The aim is to find, among 14 crystals of space group Cmcm, a crystal with a formation energy of -1.643 eV/atom, to within 0.100 eV/atom. Each candidate is calculated in turn with MACE-MPA-0 in MACE 0.3.16. Earlier calculations supply the following mean nearest-neighbour distances for the candidates.

```
candidate  mean nearest-neighbour distance (Å)
MgTeO4                                  1.8753
Al2Ni                                   2.5141
LaTi2NbO7                               1.9759
BiPO4                                   1.6945
Ti2V                                    2.6089
Al3SbAs2                                2.6427
BaTe2O6                                 2.0442
CoMo3B3                                 2.0910
TaCuO3                                  1.9070
Al2SnO5                                 1.8966
Ta3N5                                   2.0066
CoCu3                                   2.4708
Al3Sb2As                                2.7134
CsYHgSe3                                2.8748
```

I rely on a trend from earlier results for crystals of space group Cmcm: those whose mean nearest-neighbour distance is larger mostly have a formation energy that is higher.

1. First, CoCu3: 0.106 eV/atom.
2. That is too high, so I turn to a crystal with a smaller mean nearest-neighbour distance: MgTeO4, at 1.8753 Å. It gives -1.640 eV/atom.

It matches the target of -1.643 eV/atom, and I stop after two runs.